Which biaxial strain in the (0001) plane gives GaS (R-3m) a maximum zone-centre phonon frequency without LO shift of 358 cm⁻¹, within 2 cm⁻¹? Runs with LDA in CP2K 2026.2 settle it. Runs can be done only at -2.4, -1.2, 0, +1.2 and +2.4 %.

Starting point: 0 %, giving 368 cm⁻¹. The value exceeds the target. To find the direction, a second run is made at −1.2 %. It gives 376 cm⁻¹. A straight line through the last two runs reaches the target near +1.5 %. The nearest available setting is +1.2 %, which gives 361 cm⁻¹. Right direction, too small a step. The next run is further on, at +2.4 %, and gives 353 cm⁻¹. The search ends without a match. +1.2 % and +2.4 % are adjacent settings whose results bracket 358 cm⁻¹, but neither is within the tolerance. Closest: +1.2 %, giving 361 cm⁻¹. A straight line between the two reaches the target near +1.6 %.